At which pressure the mean nearest-neighbour distance of LuAuSn (half-Heusler) reaches 2.8334 Å, within 0.0010 Å, is determined below by a series of r2SCAN calculations in GPAW 26.7.0. The available runs are restricted to the settings 0, 1, 2 and 3 GPa.

Starting at 1 GPa, the calculation returns 2.8510 Å.
It is known that pressure usually brings the atoms closer together. With the present value too high, the appropriate next setting is 3 GPa, and it gives 2.8331 Å.
With this result the target of 2.8334 Å is met within the tolerance, and the search ends.
From interpolation between the runs, exactly 2.8334 Å corresponds to a setting of about 2.97 GPa.